Which of the crystals that contain strontium meets a set maximum zone-centre phonon frequency without LO shift

Among 11 crystals that contain strontium, one with a maximum zone-centre phonon frequency without LO shift of 510 cm⁻¹, within 20 cm⁻¹, was sought. Candidates were calculated one after another with SevenNet-l3i5 in SevenNet.

Earlier calculations had already given the mean nearest-neighbour distance for every candidate. These values are shown in the table.

| candidate | structure | mean nearest-neighbour distance (Å) |
|---|---|---|
| SrCaNb2O6 | Imm2 | 2.140 |
| SrCeCuO4 | I4mm | 2.078 |
| Sr4Nb2O9 | P-3m1 | 2.150 |
| SrLaSn2O6 | R32 | 2.207 |
| SrAlP | P4/nmm | 2.523 |
| Sr3ZrTi2O9 | P-3m1 | 2.141 |
| SrZrTiPbO6 | F-43m | 2.168 |
| SrCd | CsCl type | 3.533 |
| BaSrHf2O6 | Imm2 | 2.209 |
| SrZrNi4P4 | C2/m | 2.361 |
| Sr2ZrTiO6 | Pmna | 2.127 |

Among crystals that contain strontium, a larger mean nearest-neighbour distance had mostly gone with a lower maximum zone-centre phonon frequency without LO shift in earlier results. The search used this as a guide, within crystals that contain strontium only.

First, BaSrHf2O6 was calculated. Its maximum zone-centre phonon frequency without LO shift came out as 789 cm⁻¹. Above target, so the search moved to a larger mean nearest-neighbour distance: SrAlP (2.523 Å) gave 498 cm⁻¹. This crystal met the target, so the search stopped here.